**Finding a given mean nearest-neighbour distance among crystals that contain tantalum**

Which of 11 crystals that contain tantalum has a mean nearest-neighbour distance of 2.207 Å, within 0.030 Å? I calculated the mean nearest-neighbour distance for one candidate at a time, using PBEsol in VASP.

Each candidate's mean atomic mass is known beforehand and listed here.

```
candidate            mean atomic mass (u)
HfTaWC3 (P3m1)                       96.6
Ta5Nb (P2/m)                        166.3
TaMnC (I-4m2)                        82.6
TaMoN (I-4m2)                        97.0
Ti2TaIrO8 (Pmmm)                     49.7
TaNbAl4Ni2 (Cm)                      62.4
Ta4VN5 (I4/m)                        84.5
Ta3Al3C5 (P6_3/mmc)                  62.2
TiTa (WC type)                      114.4
TaNbW2Se8 (Pm)                      106.1
TaNbCrN3 (Imm2)                      61.3
```

Earlier results for crystals that contain tantalum show that those with a higher mean atomic mass mostly have a larger mean nearest-neighbour distance. I used this to choose the candidates.

I started with TaNbW2Se8. Its mean nearest-neighbour distance comes out as 2.506 Å. Too high. I moved to a lower mean atomic mass with TaMnC (82.6 u), which gives 2.003 Å. The linear estimate from the last two results is a mean atomic mass of about 92.1 u. The closest remaining candidate is HfTaWC3, at 96.6 u, giving 2.214 Å. So this crystal is the one that was wanted, and no further candidates need to be checked.